Calculations with MACE-MPA-0+D3(BJ) in MACE were made one candidate at a time to find which of 12 crystals that contain sulfur had a mean nearest-neighbour distance of 2.365 Å, with a tolerance of 0.020 Å.

Already known for all candidates was the mean atomic mass, as shown in the following table.

| candidate | mean atomic mass (u) |
|---|---|
| Zn3Be2Se2S3 (R3m) | 47 |
| WS2 (P6_3/mmc) | 83 |
| CdZnS2 (P-4m2) | 60 |
| In2S3 (P6_1) | 65 |
| BaSrSO (P4/mmm) | 68 |
| W4Se7S (P3m1) | 110 |
| MgCd3Se2S2 (Pm) | 73 |
| ScBiSO2 (I4mm) | 64 |
| Al2CuAuS4 (I-4) | 55 |
| SI2 (rutile) | 95 |
| BiSb3Te3S3 (Cm) | 105 |
| In3Sb3Te4SeS4 (Cm) | 95 |

Earlier results for crystals that contain sulfur had shown that those with a higher mean atomic mass mostly had a larger mean nearest-neighbour distance, and this guided the choice.

The first crystal calculated was SI2. Its mean nearest-neighbour distance came out at 2.680 Å.

As the value was above the target, In2S3 was calculated next, having a lower mean atomic mass, 65 u. It gave 2.470 Å.

A straight line through the two most recent results met the target at a mean atomic mass of about 50 u. Since Zn3Be2Se2S3 came nearest with 47 u, it was taken next and gave 2.263 Å.

A straight line through the last two results put the target at a mean atomic mass of about 56 u. Of the candidates left, Al2CuAuS4 came nearest, at 55 u, and it gave 2.294 Å.

As the value was below the target, ScBiSO2 was calculated next, having a higher mean atomic mass, 64 u. It gave 2.326 Å.

After five runs, the search was brought to a close with no crystal found. The results gathered up to that point, read according to the guiding rule, placed the mean atomic mass of the sought crystal between 64 u and 65 u. No remaining candidate had a value in that interval, and the closest result had been 2.326 Å for ScBiSO2.